We look for the share of Ge replaced by C that brings the longitudinal speed of sound of SiGe (zinc blende) to 7.62 km/s, allowing a tolerance of 0.20 km/s. The calculations use PET-MAD-S 1.6 in UPET 0.3.1. Calculations are available only at 0, 25, 50, 75 and 100 %, so the answer has to be one of these settings.

At 0 %, the starting point, the result is 6.01 km/s. Starting from the end of the range gave a value that was too low. That leaves settings on one side only. With 50 % the result is 7.54 km/s. Since this is within the tolerance of the target value, the search is complete after two runs.